Calculations with PBEsol, performed in VASP, are used to find the biaxial strain in the (010) plane at which TaVSb2O10 (Amm2) has a band gap of 1.15 eV, allowing a deviation of 0.02 eV. Calculations are available only at the settings 0, +0.75, +1.5 and +2.25 %.

Starting at 0 %, the calculation produces 1.27 eV. First run: extreme setting, value too high. Only the settings on one side remain, so +0.75 % comes next. Result: 1.21 eV.

A linear estimate from the last two results places the target near +1.50 %. The closest setting that can be used is +1.5 %, and it yields 1.12 eV. No setting satisfies the tolerance in this case. The results for +0.75 % and +1.5 %, which are neighbours among the available settings, bracket the target of 1.15 eV without either coming close enough. The best of them is +1.5 %, with 1.12 eV. On a straight line between the two results, the target corresponds to about +1.25 %.